To find which of 10 crystals that contain cadmium reaches a band gap of 1.3 eV, to within 0.1 eV, the candidates go through HSE06@PBE calculations in GPAW one at a time. The structures themselves come from an earlier relaxation with PBE. For each candidate, the table below gives its mean atomic mass, which is known beforehand.

| candidate | structure | mean atomic mass (u) |
|---|---|---|
| ZnCd2Se3 | P3m1 | 87.85 |
| Cd8SeS7 | P3m1 | 75.17 |
| SrLi8CdB4O12 | P2/m | 18.88 |
| Mg3Cd3Se2S4 | P3m1 | 58.03 |
| CdSnF4 | R-3m | 51.19 |
| MgZn6CdO8 | Imm2 | 41.06 |
| Mg3Cd3TeS5 | P31m | 58.17 |
| Zn5CdO6 | P3m1 | 44.61 |
| Zn5CdO6 | Cm | 44.61 |
| MgZn3Cd2O6 | C222 | 45.10 |

Among crystals that contain cadmium, a higher mean atomic mass has mostly gone with a smaller band gap in earlier results, and the search uses this to pick candidates.

For Cd8SeS7, the first candidate, the result is 1.5 eV. The result lies above the target. We move to a crystal with a higher mean atomic mass, ZnCd2Se3 (87.85 u), and get 1.3 eV. This crystal meets the target, and the search stops here.